The task is to find, among 12 crystals of three elements, a crystal whose mean nearest-neighbour distance is 2.88 Å to within 0.04 Å. Each candidate is calculated in turn with r2SCAN, using VASP 6.6.1. The following table shows the known mean atomic mass of all candidates.

```
candidate  structure  mean atomic mass (u)
GaInSe2         I222                  85.6
TiTa3C2         P3m1                 102.5
Mg2PbS3        P-3m1                  58.7
Sc3Ga5N8       I-4m2                  37.2
In5AsP4           Cm                  77.3
Ge4Se3S       P4/mmm                  69.9
BiOF            R-3m                  81.3
Ti3Mo5N8        Pmm2                  46.0
Mg2TaN3         C2/m                  45.3
Ti6GaSb        P-6m2                  59.8
La2Ag3Pt3       Amm2                 148.3
AlCo2O4         Imma                  29.8
```

We can guide the search with a trend seen in earlier results for crystals of three elements: where the mean atomic mass is higher, the mean nearest-neighbour distance is mostly larger as well. We begin the search with Mg2TaN3, obtaining a mean nearest-neighbour distance of 2.13 Å. Because the value is below the target, we look for a higher mean atomic mass and take TiTa3C2 (102.5 u). Its result is 2.18 Å. That falls short of the target, so we move to La2Ag3Pt3, which has a higher mean atomic mass of 148.3 u. The calculation gives 2.87 Å. This matches the target of 2.88 Å, so the search stops after three runs.